**Finding the right pressure for the volume per atom of Sr3SbAs (Pm-3m)**

In this part we want to find the pressure at which the volume per atom of Sr3SbAs (Pm-3m) reaches 36.2 Å³, within 0.1 Å³. To answer this we ran calculations with PBEsol+D3(BJ) in VASP 6.6.1. Our choice was restricted to the settings we could actually run, which were 0, 0.5, 1, 1.5 and 2 GPa.

At 0 GPa, the result is 36.7 Å³. So far the value is too high. We know that pressure lowers the volume per atom, so the next step was 1 GPa, which gave 35.7 Å³. A linear estimate based on the last two runs gives about 0.50 GPa. We ran 0.5 GPa, as close to that as possible, and obtained 36.2 Å³. That lies within the tolerance of the target, so no more runs are needed.